## A crystal with a target effective electron mass from a set of crystals that contain aluminium

Which of 12 crystals that contain aluminium has an effective electron mass of 0.250 mₑ within 0.040 mₑ is determined by PBE calculations in CP2K, one candidate at a time.

Each candidate's band gap, as obtained in earlier calculations, is given in the table.

```
candidate          band gap (eV)
Y2ScAlO6 (P4/mmm)            2.4
YAlN2 (P3m1)                 1.7
YScAlBiO6 (R3)               2.5
LuAl3O6 (Cm)                 3.9
LuScAlBiO6 (R3)              2.5
NaAlO2 (P4_12_12)            3.5
LaAlSe3 (R3c)                2.1
Al3InO6 (R-3)                3.5
ScAlBi2 (R3m)                0.4
Al2GaInAs3P (Pm)             0.8
LaLuAl2O6 (Pm)               2.1
ScAlGaN3 (Cmmm)              0.4
```

In crystals that contain aluminium, earlier results link a larger band gap mostly to a larger effective electron mass. This trend guides which candidate comes next. Al3InO6 comes first and gives 0.348 mₑ. To lower the result, YScAlBiO6 is chosen for its smaller band gap of 2.5 eV. It gives 1.360 mₑ. The result for YScAlBiO6 runs against the rule of thumb and away from the target, showing that more than the band gap counts. The search goes on. To lower the result, ScAlBi2 is chosen for its smaller band gap of 0.4 eV. It gives 0.051 mₑ. A linear estimate from the last two results gives a band gap of about 0.7 eV. The closest remaining candidate, Al2GaInAs3P at 0.8 eV, yields 0.070 mₑ. The value is below the target. A candidate with a larger band gap, YAlN2 at 1.7 eV, gives 0.246 mₑ. The result meets the target of 0.250 mₑ within tolerance, and the search ends with this crystal after five runs.